The task is to pick out, from 14 crystals that contain hafnium, a crystal whose band gap is 2.64 eV within 0.10 eV. Candidates are run one after another with PBE in GPAW. Structures were relaxed beforehand with PBEsol.

Each candidate's mean atomic mass, known beforehand, is listed below.

```
candidate           mean atomic mass (u)
Hf2Ga3Au3 (Amm2)                  144.63
HfCdO3 (C2/m)                      67.78
Hf3TiS8 (I-42m)                    69.98
Zr2HfO6 (Immm)                     50.77
ZrHfSi2O8 (I-4)                    37.82
Hf2MnCo (I4mm)                    117.71
BaHfPCl (R3m)                      95.56
K2HfSb2S6 (P-3)                    62.96
HfSi3Ge2N8 (Pm)                    37.15
HfVO4 (R-3m)                       48.90
KScHf2O6 (Amm2)                    53.70
HfSnO4 (Pnc2)                      60.20
ZrHfGa2P4F2 (Imm2)                 57.11
Hf2Si2PCl (P4mm)                   79.93
```

For crystals that contain hafnium, a higher mean atomic mass has mostly gone with a smaller band gap in earlier results. This guides the choice here.

Started with HfVO4. Its band gap comes out at 0.00 eV. Too low, so next a crystal with a lower mean atomic mass: HfSi3Ge2N8 (mean atomic mass 37.15 u), which gives 2.71 eV. This is the crystal sought (target 2.64 eV). Search stopped after two runs.